In this part we want to find the biaxial strain in the (0001) plane at which the minimum direct gap of Mg2AsCl (P3m1) reaches 1.134 eV, within 0.020 eV. To answer this we ran calculations with PBEsol in GPAW 26.7.0. Our choice was restricted to the settings we could actually run, which were -2.4, -1.2, 0, +1.2 and +2.4 %.

At 0 %, the result is 1.174 eV.

This is higher than we want, and we need a second point to see which way to go. At -1.2 % we get 1.070 eV.

The target of 1.134 eV lies between the results for -1.2 % and 0 %, which are neighbouring settings, but neither result is within the tolerance. The closest one is 0 % with 1.174 eV. A straight line between the two results would reach the target at about -0.5 %.